Using SevenNet-l3i5 in SevenNet, the shear modulus is calculated for one candidate after another, in order to find which of 9 crystals that contain vanadium reaches 121 GPa within 5 GPa.

Earlier calculations give the following values of formation energy for the candidates.

```
candidate         formation energy (eV/atom)
VSbSe4 (Imma)                          -0.39
TiTaVC3 (Imm2)                         -0.67
TiTaVC3 (P3m1)                         -0.69
TaV2MoCN3 (P3m1)                       -0.66
Nb3VCN3 (P3m1)                         -0.79
VFe3N (Pm-3m)                          -0.18
VFeNiGe (F-43m)                        -0.19
V3Rh5 (Amm2)                           -0.39
ZrVB2 (P4/mmm)                         -0.10
```

Among crystals that contain vanadium, the shear modulus has in earlier results mostly fallen as the formation energy rises, and the search is guided accordingly.

1. Starting with TiTaVC3 (Imm2), the calculated shear modulus is 170 GPa.
2. To lower the result, the search moves to a higher formation energy: VSbSe4, with -0.39 eV/atom, gives 11 GPa.
3. A straight line through the last two results puts the target at a formation energy of about -0.58 eV/atom. Of the crystals left, TaV2MoCN3 comes nearest, with -0.66 eV/atom. It gives 119 GPa.

This lies within the tolerance, and the crystal is accordingly the one sought.